### MnB2 (P6/mmm): adjusting biaxial strain in the (0001) plane to reach a target mean nearest-neighbour distance

The aim is to find the biaxial strain in the (0001) plane at which MnB2 (P6/mmm) has a mean nearest-neighbour distance of 1.8892 Å, to within 0.0020 Å. The runs use PBEsol in Quantum ESPRESSO. We can only run the calculations at -1.6, -0.8, 0, +0.8 and +1.6 %.

Run one is at 0 %. It gives 1.8993 Å.

The value so far is too high. Since stretching a crystal usually moves its atoms apart, we move to −1.6 %, which gives 1.8785 Å.

Following a straight line through the two latest results, the target should lie near −0.78 %. The run at −0.8 %, the nearest setting, gives 1.8888 Å.

The result matches the target within the tolerance, so we stop here.